The question was at which biaxial strain in the (001) plane the band gap of Na2PtH4 (I4/mmm) reaches 3.29 eV, to within 0.01 eV. I've tried to answer it with HSE06 calculations in VASP 6.6.1. For the geometries, I used structures that had been relaxed with PBEsol beforehand. The calculations can only be run at -1, 0, +1 and +2 %.

To begin with I did a run at 0 % and got 3.21 eV.

Since the result is below the target and one run says nothing about the direction, I ran a second calculation at +1 %, which came to 3.26 eV.

A straight line through the last two runs reaches the target at about +1.6 %. The nearest available setting is +2 %, which gave 3.30 eV.

That falls within the tolerance, so no further runs were needed.

I've listed every run below in the order it was carried out.

<table>
<tr><th>strain (%)</th><th>band gap (eV)</th></tr>
<tr><td>0</td><td>3.21</td></tr>
<tr><td>1</td><td>3.26</td></tr>
<tr><td>2</td><td>3.30</td></tr>
</table>